This memo describes a search for the strain along [1-100] under uniaxial stress at which MgZn3O4 (P3m1) has a volume per atom of 11.50 Å³, with a tolerance of 0.01 Å³. The calculations use LDA in VASP 6.6.1. Only the following settings can be evaluated: -1.6, -0.8, 0, +0.8 and +1.6 %.

The first run, at 0 %, gives 11.45 Å³.

At this stage the result is too low. It is known that stretching a crystal usually gives it more volume. The search therefore moves to +1.6 %, where the value is 11.50 Å³.

The result agrees with the target of 11.50 Å³ within the tolerance, so no further runs are needed.